To find the biaxial strain in the (001) plane that brings the mean nearest-neighbour distance of ZrHf2TiS8 (P2/m) to 2.4941 Å (tolerance 0.0010 Å), we ran a series of PBE+D3(BJ) calculations in VASP 6.6.1. Within this study, runs can be made at -3, -2, -1 and 0 % and at no other setting.

Starting from -2 %, we obtain 2.4802 Å.

At this stage the result was too low. It is known that stretching a crystal usually moves its atoms apart, so -1 % was chosen next, giving 2.4872 Å.

Linear estimation from the last two results places the target near 0.0 %, so we ran 0 %, which yields 2.4944 Å.

This lies within the tolerance, and the search for 2.4941 Å ended after three runs.